**Screening crystals of three elements by mean nearest-neighbour distance**

Among 10 crystals of three elements, we look for one with a mean nearest-neighbour distance of 2.53 Å, within 0.02 Å. The mean nearest-neighbour distance is calculated for one candidate at a time with SevenNet-0 in SevenNet 0.13.0.

To guide the choice, the table below gives the mean atomic mass of each candidate, which is known in advance.

```
candidate         mean atomic mass (u)
Zn2SO (P-4m2)                     44.7
ZnHg2Se3 (P3m1)                  117.2
GaAg3O3 (R32)                     63.0
ReW2Mo (Ama2)                    162.5
TaNb2P3 (P-3m1)                   76.6
LaNbO4 (Cmmm)                     49.3
ZrTa2C3 (I4/mmm)                  81.5
YTaO4 (P2_1/c)                    55.6
SnPb2O6 (C2/m)                    69.9
Si4GeSn3 (R3)                     67.6
```

For crystals of three elements, earlier results suggest a useful rule: where the mean atomic mass is higher, the mean nearest-neighbour distance is mostly larger too. This helps decide which candidate to try.

For Zn2SO, tried first, the mean nearest-neighbour distance is 2.12 Å. Since the value falls short, the search moves to ZnHg2Se3, whose mean atomic mass of 117.2 u is higher. It gives 2.60 Å. Too high, so we move to a lower mean atomic mass. The choice is TaNb2P3, whose mean atomic mass is 76.6 u, and its result is 2.53 Å. This is close enough to the target of 2.53 Å, so this crystal is the one the search was looking for, found after three runs.